Finding the share of Se replaced by Te at which PbSe (rock salt) reaches a given mean nearest-neighbour distance

We want to find the share of Se replaced by Te that brings the mean nearest-neighbour distance of PbSe (rock salt) to 3.1382 Å, with a tolerance of 0.0090 Å, using r2SCAN calculations in VASP. We are restricted to the settings 0, 25, 50, 75 and 100 %, and no other runs can be performed.

We begin at 75 % and obtain 3.2219 Å.

We are above the target and do not yet know the direction to move in, so we calculate at 25 % as well and get 3.1323 Å. That is close enough to 3.1382 Å to meet the tolerance, and the search is therefore finished.